The task: find the strain along [0001] under uniaxial stress at which GeC (P6_3mc) has a minimum direct gap of 3.43 eV, give or take 0.03 eV. Each trial is an LMBJ calculation run in VASP. A relaxation with r2SCAN provided the crystal structures for these calculations. For this exercise, a calculation can be done at -4.5, -3, -1.5 and 0 %, but not in between or beyond these values.

The first run, at −4.5 %, gives 3.17 eV. We began at one end of the range and got a value below the target. The search can only continue in one direction now. Trying −1.5 % gives 3.70 eV. The last two runs define a straight line that meets the target at around −3.0 %. At −3 %, the closest setting, we get 3.44 eV. We are within the tolerance now, and the search stops.